Which of 13 crystals of three elements has a formation energy of -0.920 eV/atom, within 0.100 eV/atom? The formation energy is calculated with r2SCAN in VASP, one candidate at a time.

The mean nearest-neighbour distance of every candidate has been calculated before. These values appear in the table.

| candidate | structure | mean nearest-neighbour distance (Å) |
|---|---|---|
| ZrMoC2 | P4/mmm | 2.2455 |
| Rb2KBi | F-43m | 3.8322 |
| GeSnO4 | Pmmm | 1.9474 |
| TaVS5 | I4mm | 2.2267 |
| SiGe7Sn4 | P3m1 | 2.5259 |
| NbCu3Se4 | I-42m | 2.4130 |
| Mn3Al2Re | Amm2 | 2.4481 |
| LaFeO3 | cubic perovskite | 2.1072 |
| CaCN2 | R-3m | 1.5388 |
| Os2As2O7 | Fd-3m | 2.0151 |
| NbMoN2 | Imm2 | 2.2002 |
| MgBe3O4 | I-42m | 1.6963 |
| Ti3TaMn4 | Fmmm | 2.5791 |

We rely on a trend seen in crystals of three elements. There, the formation energy is mostly higher when the mean nearest-neighbour distance is larger. The trend applies only to crystals of three elements. We start with SiGe7Sn4, which gives 0.085 eV/atom. Since the result is too high, the next choice is GeSnO4, with a smaller mean nearest-neighbour distance of 1.9474 Å. The calculation gives -1.791 eV/atom. A straight line through the two latest results hits the target at a mean nearest-neighbour distance of roughly 2.2160 Å. The best match left is TaVS5 with 2.2267 Å. Its value is -0.513 eV/atom. By a linear estimate, the target corresponds to a mean nearest-neighbour distance of about 2.1378 Å. Among those left, LaFeO3 (2.1072 Å) is closest. The calculation gives -2.712 eV/atom. The value falls short. A larger mean nearest-neighbour distance should help, so NbMoN2 (2.2002 Å) is next. It gives -0.932 eV/atom. This is within the tolerance. The search is complete.